Sought: the biaxial strain in the (001) plane that gives TaNbN (Cm) a volume per atom of 13.341 Å³, within 0.020 Å³. All runs were made with PET-OMAD-S in UPET 0.3.1. No settings other than -1.5, -0.75, 0, +0.75 and +1.5 % were considered in the calculations.

The search is started at -1.5 %, where 12.960 Å³ is obtained. The next run used -0.75 %, which gave 13.055 Å³. This setting was chosen on the side indicated by physics, since stretching a crystal usually gives it more volume and the preceding value was too low. A linear estimate through the last two results gives about +1.51 %. The closest available setting, +1.5 %, is used next and yields 13.352 Å³. The target 13.341 Å³ is thereby reached within the tolerance, and no further runs were made.